Which of 14 crystals of space group Cm that contain arsenic has a band gap of 0.533 eV, to within 0.050 eV? Calculations with PBEsol+D3(BJ) in GPAW 26.7.0, one candidate at a time, answer this. Structures were not relaxed in these runs but taken from a prior relaxation with r2SCAN.

The mean atomic mass of all candidates is already available, as shown in the following table.

| candidate | mean atomic mass (u) |
|---|---|
| Al3SbAs2 | 59 |
| GaIn5Sb5As | 111 |
| Ga6As5P | 69 |
| Ga3SbAs2 | 80 |
| GaIn5SbAs5 | 95 |
| GaIn5As6 | 91 |
| AlInAsP | 62 |
| Al6Sb5As | 70 |
| GaIn5Sb3As3 | 103 |
| Ga2SbAs2P | 74 |
| Al6AsP5 | 33 |
| B6AsP5 | 25 |
| AlGaSbAs | 73 |
| Zn3Ga3Sb2AsS3 | 68 |

Previous results for crystals of space group Cm that contain arsenic point to a trend: a higher mean atomic mass mostly comes with a smaller band gap. The search follows this trend.

We start with GaIn5Sb5As, which gives 0.000 eV. This is below the target, so we move to a crystal with a lower mean atomic mass, namely GaIn5SbAs5 (95 u), which gives 0.000 eV. Too low, then, so we look for a lower mean atomic mass and pick Al6Sb5As (70 u). The result is 1.010 eV. From a straight line through the last two results, the mean atomic mass we want is about 82 u. The nearest remaining candidate is Ga3SbAs2 (80 u), giving 0.000 eV. The last two results, taken on a straight line, reach the target at a mean atomic mass of approximately 75 u. The candidate closest to this value is Ga2SbAs2P (74 u), for which the result is 0.000 eV. The result is too low. Choosing a lower mean atomic mass, we take AlGaSbAs, whose mean atomic mass is 73 u, and get 0.000 eV. Across six runs, nothing turned up. The results and the search rule together point to a mean atomic mass somewhere between 70 u and 73 u, and no remaining candidate has a value there. Of those calculated, Al6Sb5As came closest, with 1.010 eV.